**Matching a desired Young's modulus within a set of crystals of four elements**

The question here is which of 11 crystals of four elements has a Young's modulus of 53.6 GPa, within 4.0 GPa. The Young's modulus is calculated with PET-OMAD-S in UPET, one candidate at a time.

Earlier calculations give the mean nearest-neighbour distance for every candidate, as listed in the following table.

\begin{tabular}{lrr}
\hline
candidate & structure & mean nearest-neighbour distance (Å) \\
\hline
ScGaInN3 & Cm & 2.0266 \\
CuSiAsS & R3m & 2.2142 \\
Hf3Ti2SiC6 & P31m & 2.0774 \\
ZnCdHgSe3 & Imm2 & 2.5471 \\
Ge4SnSe4S & C2/m & 2.7361 \\
LiCu2AgTe2 & P-3m1 & 2.6460 \\
Mg2ZnHgTe4 & Cm & 2.7153 \\
GaInCu2Se4 & I-4 & 2.4201 \\
Al2InBiAs2 & P3m1 & 2.5589 \\
Pb6Te3Se2S & C2/m & 3.0527 \\
AlIn2Sb2As & I-4m2 & 2.6647 \\
\hline
\end{tabular}

Earlier results for crystals of four elements show that those with a larger mean nearest-neighbour distance mostly have a lower Young's modulus. This guides the choice of the next candidate. The first candidate is Mg2ZnHgTe4, and its Young's modulus comes out as 34.6 GPa. The result is too low. Following the rule of thumb, we pick Al2InBiAs2, which has a smaller mean nearest-neighbour distance of 2.5589 Å, and obtain 52.1 GPa. This is the crystal that was sought, so the search ends here.